So for LaPt5 (P6/mmm), we're looking for the biaxial strain in the (0001) plane where the strain normal to the plane comes out at −1.062 %, within 0.200 %. The runs are PBEsol, done in GPAW. Runs are possible at -3, -1.5, +1.5 and +3 %. That's the full list.

At −1.5 %, the result is 1.041 %. That's our starting point.

The last value was too high. We know a crystal that is stretched in a plane usually gets thinner across it. That tells us the side to search. +3 % is next, and it gives −2.052 %.

Draw a straight line through the last two runs. It hits the target at about +1.6 %. The nearest setting we can use is +1.5 %. There we get −0.997 %.

That is within the tolerance. We stop here.

Here are all the runs, in the order we made them.

| strain (%) | normal strain (%) |
|---|---|
| −1.5 | 1.041 |
| 3 | −2.052 |
| 1.5 | −0.997 |